# Controlling the mean nearest-neighbour distance of Fe3Ni4 (C2/m) through the biaxial strain in the (100) plane

The question is at which biaxial strain in the (100) plane the mean nearest-neighbour distance of Fe3Ni4 (C2/m) reaches 2.465 Å, within 0.002 Å. Calculations with PBE in the unnamed code provide the answer. Calculations are available only at -3, -2, -1 and 0 %, so the search is confined to these settings.

At 0 %, the initial run yields 2.485 Å.

It is known that stretching a crystal usually moves its atoms apart. As the result so far was too high, the search continued with -2 %, yielding 2.465 Å. This lies within the tolerance, and the search ended there.